Target lattice parameter b of MgGeO3 (C2/c): scan over share of Mg replaced by Zn

The question was at which share of Mg replaced by Zn the lattice parameter b of MgGeO3 (C2/c) would come to 9.031 Å, with a tolerance of 0.002 Å. Calculations with PBEsol in Quantum ESPRESSO 7.5 were used to answer it. Runs were limited to 0, 25, 50 and 75 %, and the answer was sought among these settings only.

A first run was made at 50 %. It gave 9.027 Å.

This came out too low, but one run alone did not show the direction, so a second run followed at 0 %, giving 8.944 Å.

Because the last step went the wrong way, we ran the calculation at 75 % on the other side and obtained 9.037 Å.

We found no available setting that gave 9.031 Å within the tolerance. The target fell between the results of the adjacent settings 50 % and 75 %, with 50 % the closer at 9.027 Å. A linear estimate put the crossing near 60 %.